This section describes a search for the pressure at which the calculated mean nearest-neighbour distance of Ta2Nb2CN3 (P4/mmm) equals 2.2067 Å within 0.0008 Å. All runs used r2SCAN as implemented in VASP. Runs are available at 0, 2, 4, 6 and 8 GPa and at no other settings.

At 0 GPa, the calculated value is 2.2106 Å.

Because pressure usually brings the atoms closer together, a result that is too high points towards 4 GPa. The calculation at that setting gives 2.2020 Å.

A linear estimate based on the last two points places the target near 1.8 GPa. We therefore ran at 2 GPa, the closest setting available, and obtained 2.2063 Å.

This lies within the tolerance, and the search ends here.

The following table gives every run mentioned above, in the sequence in which the runs were carried out.

```
pressure (GPa)  mean nearest-neighbour distance (Å)
0                                            2.2106
4                                            2.2020
2                                            2.2063
```